Dependence of the uniaxial stress of AlCu7Ag8 (P3m1) on strain along [11-20] under uniaxial stress

For AlCu7Ag8 (P3m1), the strain along [11-20] under uniaxial stress was sought at which the uniaxial stress equals 1.2 GPa to within 0.1 GPa, using LAMMPS with EAM. Only the settings -1.5, -0.75, +0.75 and +1.5 % can be used for the runs.

The first run, at -0.75 %, gave -0.7 GPa. It is known that more stretching needs more tensile stress. Because the current value is too low, +1.5 % was chosen next, and it yielded 1.2 GPa. This is within the tolerance of the target, and the search was ended after two runs.